Using optB88-vdW in SIESTA 5.4.2, we looked for the thickness of a film with (110) faces at which the electron affinity of InN (zinc blende) comes to 4.71 eV, allowing a deviation of 0.03 eV. The geometries used here come from earlier relaxations with PBEsol. The available runs are restricted to 3.5, 5.3, 7.1 and 8.8 Å, and intermediate settings were not computed.

A first calculation at 3.5 Å yields 4.30 eV. With the first run at an extreme setting giving too low a value, there was only one way to go, and 5.3 Å was run next, giving 4.65 eV. That step went the right way but not far enough, so we moved further to 7.1 Å, which gives 4.73 eV. That is close enough to the target, 4.71 eV, and the search stops here after three runs.